**Searching films that contain cadmium for a given ionisation energy**

The question is which of 10 films that contain cadmium has an ionisation energy of 6.192 eV, within 0.050 eV. The ionisation energy is calculated with r2SCAN+D3(BJ) in VASP, for one candidate at a time. The structures used here come from an earlier relaxation with PBE.

The table below lists the band gap of each candidate. These values come from earlier calculations.

```
candidate,crystal structure,film,band gap (eV)
ZnCd2S3(100),I-4m2,8.1 Å,2.18
BaCdSbF(100),P4/nmm,7.0 Å,0.64
HgCdSe2(11-20),–,"9 Å, Se at the surface",1.35
CdHgSeS(11-20),–,"9 Å, S at the surface",1.42
CdSnO3(001),Pnma,8.3 Å,1.08
CdS(11-20),NiAs type,7.6 Å,1.99
MgCd4Se5(11-20),R3m,8.7 Å,1.95
CdSO4(100),Pmn2_1,13.2 Å,3.39
CdHgTeSe(11-20),–,"9 Å, Te at the surface",1.46
CdHg4Se5(100),I-4m2,6.6 Å,0.93
```

Earlier work on films that contain cadmium gives a rule. A larger band gap mostly means a higher ionisation energy. The search follows this rule.

The first calculation is for BaCdSbF(100). Its ionisation energy is 3.351 eV.

This is too low. So the next candidate should have a larger band gap. It is ZnCd2S3(100), with a band gap of 2.18 eV. It gives 6.226 eV.

This crystal is the one sought. The search took two runs.